For Rb2S (antifluorite), the aim is to locate the strain along [001] under uniaxial stress at which the mean nearest-neighbour distance equals 3.3669 Å within 0.0006 Å. The runs below were done with PET-MAD-S 1.6 in UPET. For this question the available runs cover 0, +0.75, +1.5 and +2.25 % only.

A first calculation at 0 % returns 3.3583 Å. Given that stretching a crystal usually moves its atoms apart, a result that is too low calls for a move toward +0.75 %. The run there gives 3.3624 Å. A linear estimate from the last two results puts the target near +1.57 %, so the next run is at +1.5 %, the closest setting available, and gives 3.3667 Å. This meets the target of 3.3669 Å within the tolerance, and the search is complete.